# Searching crystals with the zinc-blende structure for a given minimum direct gap

Which of 11 crystals with the zinc-blende structure has a minimum direct gap of 3.99 eV, within 0.20 eV? I calculate the minimum direct gap with DD-r2SCANH in VASP 6.6.1, one candidate at a time. For the structures themselves I relied on a prior relaxation with r2SCAN.

For each candidate I already have the mean atomic mass, shown in the table below.

| candidate | mean atomic mass (u) |
|---|---|
| BeS | 20.54 |
| CdTe | 120.00 |
| AlP | 28.98 |
| BeO | 12.51 |
| BAs | 42.87 |
| BeSe | 43.99 |
| BeTe | 68.31 |
| AlAs | 50.95 |
| ZnTe | 96.49 |
| GaP | 50.35 |
| ZnSe | 72.18 |

Among crystals with the zinc-blende structure, earlier results show that a higher mean atomic mass mostly comes with a smaller minimum direct gap. So I use the mean atomic mass to decide which candidate to try.

1. I start with AlP. The calculation gives 4.55 eV.
2. This is too high, so I take a crystal with a higher mean atomic mass next: BAs, whose mean atomic mass is 42.87 u. It gives 3.99 eV.

It matches the target of 3.99 eV within the tolerance, so this is the crystal I was looking for.